Adjusting the pressure until NbAu2 (P6/mmm) has the wanted volume per atom

For NbAu2 (P6/mmm), I look for the pressure at which the volume per atom comes to 16.8 Å³, within 0.1 Å³, using optB86b-vdW in VASP. The available runs cover 0, 4, 8 and 12 GPa, with nothing in between.

My first run is at 0 GPa. It gives 17.2 Å³. At this point the result is too high, and pressure lowers the volume per atom. That points to 8 GPa, and the run there gives 16.5 Å³. Drawing a straight line through the last two results, I expect the target near 4.6 GPa. I run the nearest available setting, 4 GPa, and get 16.8 Å³. It falls within the tolerance, which ends the search after three runs.